Finding a target density among crystals of space group C2/m that contain selenium

r2SCAN+D3(BJ) calculations in VASP are used to find, among 12 crystals of space group C2/m that contain selenium, one with a density of 5.33 g/cm³. A result within 0.10 g/cm³ counts as a match. Candidates are calculated one by one.

The mean atomic mass is available for all candidates before the search. The list follows.

```
candidate,mean atomic mass (u)
TaSn3Se8,97
Bi2Sb4Te3Se6,117
WMoTeSe3,107
MoTeSe,101
Sb4Te3Se3,111
HfPtSe4,115
Sb2Te2Se,116
Ta2PdSe6,105
Ga2In4Se9,87
Hf3SnSe2S6,84
As2Se3,77
GeSn2Se6,87
```

Among crystals of space group C2/m that contain selenium, those with a higher mean atomic mass mostly have a higher density. The search uses this as a guide.

Starting with Ta2PdSe6 gives 7.84 g/cm³.

Above the target. The search turns to As2Se3, whose mean atomic mass is 77 u, a lower value. Its result is 5.36 g/cm³.

This crystal is the match. The search took two runs.